# Selecting from crystals of three elements by mean nearest-neighbour distance

The question here is which of the 13 crystals of three elements comes to a mean nearest-neighbour distance of 2.55 Å, to within 0.03 Å. Calculations are done one candidate at a time, with MACE-MPA-0+D3(BJ) in MACE 0.3.16. For reference, the mean atomic mass of every candidate is given below.

```
candidate	mean atomic mass (u)
LuIO (P4/nmm)	106.0
Ba2Cu2O3 (C2/m)	64.2
SiCO4 (F-43m)	17.3
ZrTi2S6 (P-3m1)	42.1
Al2InSb3 (Imm2)	89.0
Mg5CdO6 (C2/m)	27.5
NaCuO (I4/mmm)	34.2
Ga2InN3 (Imm2)	49.4
PtSn2S6 (C2/m)	69.4
Mg2As2O7 (C2/m)	28.2
Sr2SnO4 (I4/mmm)	51.1
GaIn3As4 (Pm)	89.2
AlGa2As3 (P3m1)	65.2
```

Among crystals of three elements, a higher mean atomic mass has mostly gone with a larger mean nearest-neighbour distance in earlier results. The search used this as a guide.

The search begins with SiCO4, whose mean nearest-neighbour distance comes out at 1.41 Å. As the result falls short of the target, the next candidate has a higher mean atomic mass. LuIO (106.0 u) yields 2.54 Å. The search ends with this crystal, whose result is within the tolerance.